Question: at which pressure does the density of CS2 (Cmce) reach 1.954 g/cm³, within 0.040 g/cm³? Answered with HSE06+D3 calculations in VASP 6.6.1. Only the settings 0, 1.5, 3 and 6 GPa are open for runs.

At 1.5 GPa the calculation gives 1.768 g/cm³. So far the result is too low. Because pressure raises the density, the search moves to 3 GPa. The result there is 1.960 g/cm³. This is within the tolerance, so the search ends.